# Selecting from crystals of space group Cm by density

Using PET-OMAD-S+D3(BJ) in UPET 0.3.1, we calculate the density of 8 crystals of space group Cm one at a time until we find one that reaches 5.940 g/cm³ within 0.100 g/cm³. The table below lists the mean atomic mass of every candidate, which is known in advance.

```json
[
  {"candidate": "GaB4As2N3", "mean atomic mass (u)": 30.5},
  {"candidate": "ScAl4InN6", "mean atomic mass (u)": 29.3},
  {"candidate": "BiSb3Se2S4", "mean atomic mass (u)": 86.0},
  {"candidate": "WMoTe2S2", "mean atomic mass (u)": 99.9},
  {"candidate": "Bi2Sb2Te2Se3S", "mean atomic mass (u)": 118.6},
  {"candidate": "Al2GaIn3Sb6", "mean atomic mass (u)": 99.9},
  {"candidate": "Sc2Al3Ga2N7", "mean atomic mass (u)": 29.2},
  {"candidate": "ScGa2In3As6", "mean atomic mass (u)": 81.5}
]
```

Our choice is guided by earlier results for crystals of space group Cm, in which a higher mean atomic mass mostly went along with a higher density.

For the first candidate, GaB4As2N3, the density comes to 3.954 g/cm³. Since the value is too low, the search turns to a higher mean atomic mass, choosing BiSb3Se2S4 (86.0 u). It gives 6.063 g/cm³. If we draw a straight line through the last two results, the target falls at a mean atomic mass of roughly 82.8 u. The closest remaining candidate is ScGa2In3As6, at 81.5 u, which yields 5.327 g/cm³. At this point the search can go no further. The rule we have followed, together with what the calculations have shown, puts the mean atomic mass of the wanted crystal somewhere between 81.5 u and 86.0 u, yet none of the remaining candidates lies there. Of everything computed in the three runs, the value for BiSb3Se2S4 came closest, at 6.063 g/cm³.